Which of 12 films with (11-20) faces has an electron affinity of 3.655 eV, within 0.070 eV? We calculated the electron affinity with rSCAN in GPAW, one candidate at a time. Prior to these calculations, the geometries were relaxed with PBE.

As a starting point, the table below lists the band gap of each candidate as obtained in earlier calculations.

| candidate | crystal structure | film | band gap (eV) |
|---|---|---|---|
| GaCuTe2(11-20) | R-3m | 4.0 Å | 1.5 |
| InBP2(11-20) | R3m | 7.4 Å | 0.8 |
| Al3SbAsP(11-20) | P3m1 | 8.2 Å | 1.2 |
| CaGa2Sb2(11-20) | R-3m | 4.4 Å | 1.0 |
| AlP(11-20) | wurtzite | 11.7 Å | 2.2 |
| AlGaAsN(11-20) | P3m1 | 7.2 Å | 0.7 |
| Al5In2N7(11-20) | – | 11 Å, In at the surface | 1.6 |
| ZnCdSe2(11-20) | R3m | 8.4 Å | 1.9 |
| AlN(11-20) | – | 11 Å, Al at the surface | 3.5 |
| AlBN2(11-20) | R3m | 8.6 Å | 3.0 |
| BeTe(11-20) | wurtzite | 14.0 Å | 2.5 |
| Cd2TeS(11-20) | R3m | 4.4 Å | 2.4 |

Among films with (11-20) faces, a larger band gap has mostly been found together with a smaller electron affinity in earlier results, and the selection of candidates was guided accordingly. The first candidate, AlGaAsN(11-20), gives an electron affinity of 4.574 eV. With the value above the target, the search moved to ZnCdSe2(11-20), a crystal with a larger band gap (1.9 eV), which gives 4.157 eV. A straight line through the two most recent results meets the target at a band gap near 3.3 eV. The nearest remaining candidate, AlN(11-20) with 3.5 eV, gives 2.610 eV. Fitting a straight line to the last two points, the target corresponds to a band gap near 2.4 eV. Cd2TeS(11-20), at 2.4 eV, is the nearest candidate left and yields 3.646 eV. With the tolerance met, this crystal is identified as the one sought.